### Zr (hcp): biaxial strain in the (10-10) plane required for a target in-plane stress

The question is at which biaxial strain in the (10-10) plane the in-plane stress of Zr (hcp) reaches −2.5 GPa, within 0.5 GPa. Calculations with EAM in LAMMPS answer it. Runs could be performed at -3, -1.5, +1.5 and +3 % and at no other settings.

The first run, at +3 %, gives 4.4 GPa. It is known that more stretching needs more tensile stress. As the current value is too high, the next run uses +1.5 % and gives 2.2 GPa.

A straight line through the last two runs reaches the target at about −1.7 %. The nearest available setting, −1.5 %, gives −2.3 GPa. This is close enough to the target, and three runs suffice.